# Search over pressure for a target volume per atom of ZnReS4 (P2/m)

The target was a volume per atom of 16.1 Å³, within 0.1 Å³, for ZnReS4 (P2/m), to be reached by choosing the pressure. The calculations were done with PBEsol in GPAW. Only 0, 3, 6, 9 and 12 GPa were available as settings for the runs.

At 6 GPa, the first result was 15.8 Å³. The last value was too low. The next setting, 3 GPa, was taken from the side indicated by the fact that pressure lowers the volume per atom, and the run gave 16.1 Å³. This met the target within the tolerance. In all, two runs were made.